## Finding the thickness of a film with (100) faces at which ZnGeN2 (Pna2_1) reaches a target band gap

The aim is to find the thickness of a film with (100) faces at which ZnGeN2 (Pna2_1) has a band gap of 1.48 eV, to within 0.02 eV. The runs use PBE in VASP 6.6.1. The available settings are 5.5, 8.3, 11 and 13.8 Å, and no others.

Run one is at 8.3 Å and yields 1.09 eV.

That is too low. One run alone does not tell which way to go, so the next is at 5.5 Å. It gives 1.47 eV. Close enough to the target of 1.48 eV. The search ends after two runs.